Out of 15 crystals of space group Fm-3m, which has a longitudinal speed of sound of 3.9 km/s, within 0.2 km/s? I computed candidates one after another with LDA in SIESTA. The mean nearest-neighbour distance of every candidate is already known from previous calculations:

```
candidate	mean nearest-neighbour distance (Å)
Cs2NbSbO6	2.19
Li3In	2.80
SrCaTi2O6	2.08
TiSnPb2O6	2.12
Cs2CdPbF6	2.41
SrNb2PbO6	2.17
K2InAgCl6	2.71
Nb3Ag	2.81
Sr2SiGeO6	1.98
Ba2TiSnO6	2.14
Sr2CaMoO6	2.12
Ba2ZrTaO6	2.19
KBa2BrO6	2.09
Ba2LiBrO6	2.06
BaCaLi2H6	2.03
```

For crystals of space group Fm-3m, previous calculations show mean nearest-neighbour distance and longitudinal speed of sound mostly moving in opposite directions: a larger mean nearest-neighbour distance, a lower longitudinal speed of sound. The choice follows from that.

I started with Sr2CaMoO6. Its longitudinal speed of sound comes out as 6.6 km/s.

Since the value is too high, the next candidate is K2InAgCl6, whose mean nearest-neighbour distance is larger (2.71 Å). Result: 3.9 km/s.

It matches 3.9 km/s, which ends the search after two runs.